### Locating the share of As replaced by P at which InAs (zinc blende) attains a given density

The task is to find the share of As replaced by P that brings the density of InAs (zinc blende) to 5.15 g/cm³ within 0.04 g/cm³. To this end, calculations were performed with SevenNet-0 in SevenNet. Runs are possible at 0, 25, 50, 75 and 100 % and at no other settings.

The initial run was made at 0 % and produced 5.31 g/cm³. The first run used the setting at one end of the range, and its value came out too high. That leaves only the settings on one side, so 50 % is tried next. It gives 5.02 g/cm³. On a straight-line estimate through the last two results, the target lies at about 28 %. The next run was therefore made at 25 %, the nearest possible setting, and gave 5.18 g/cm³. The tolerance is met, and the search is accordingly closed.